The question here concerns C (diamond): what strain along [001] under uniaxial stress brings its minimum direct gap to 5.246 eV, give or take 0.030 eV? Calculations with PBEsol, carried out in Quantum ESPRESSO, provide the answer. For this question we are restricted to runs at 0, +1.5, +3 and +4.5 %.

We begin at 0 %, where the calculation yields 5.585 eV.

An extreme setting was used for the first run, and the value it produced is too high. This leaves settings on one side only, and the natural next step is +1.5 %. That run gives 5.403 eV.

Drawing a straight line through the two latest results, we expect the target near +2.8 %. We therefore run at +3 %, the closest setting available, and obtain 5.229 eV.

This meets the target of 5.246 eV within the tolerance, and so the search is finished.